## Identifying a crystal with a specified Young's modulus among crystals of space group P2/m that contain tungsten

Among 14 crystals of space group P2/m that contain tungsten, we searched for one with a Young's modulus of 200 GPa to within 5 GPa. Each candidate was calculated in turn with EAM as implemented in LAMMPS 22 Jul 2025. The table below lists the volume per atom of each candidate, taken from earlier calculations.

| candidate | volume per atom (Å³) |
|---|---|
| WMo7 | 15.69 |
| TaW6Mo | 16.08 |
| TaWMo2 | 16.22 |
| ReW3 | 15.10 |
| TaW2Mo | 16.28 |
| AlW7 | 16.18 |
| TaW3 | 16.29 |
| Ta7W | 17.68 |
| W3Mo5 | 15.83 |
| AlAgPt2W12 | 16.73 |
| Ta5W3 | 17.11 |
| ZrW2Mo | 17.00 |
| TaW7 | 16.06 |
| TiTa2W3 | 16.76 |

For crystals of space group P2/m that contain tungsten, earlier results indicate that the Young's modulus is mostly lower where the volume per atom is larger. The choice of candidates follows this trend.

The first candidate was TaW2Mo, with a Young's modulus of 319 GPa.

Since the value was above the target, we chose a crystal with a larger volume per atom. The choice was Ta5W3, at 17.11 Å³, which gave 250 GPa.

With the result above the target, we turned to Ta7W, whose volume per atom of 17.68 Å³ is larger. It yielded 202 GPa.

It is therefore the crystal that was looked for. The search required three runs.